I want the biaxial strain in the (0001) plane at which Li2ZrMoO4 (P-6m2) has a mean nearest-neighbour distance of 2.0501 Å, to within 0.0020 Å. To find it, I run PBEsol calculations in Quantum ESPRESSO. Only the following settings can be computed: -3, -1.5, 0, +1.5 and +3 %.

At 0 % I obtain 2.0606 Å. The result is too high. I know that stretching a crystal usually moves its atoms apart, so the next setting is -3 %. It gives 2.0411 Å.

A linear estimate from the last two runs puts the target at about -1.6 %. I use the nearest setting, -1.5 %, and obtain 2.0505 Å. With this I have met the target of 2.0501 Å after three runs.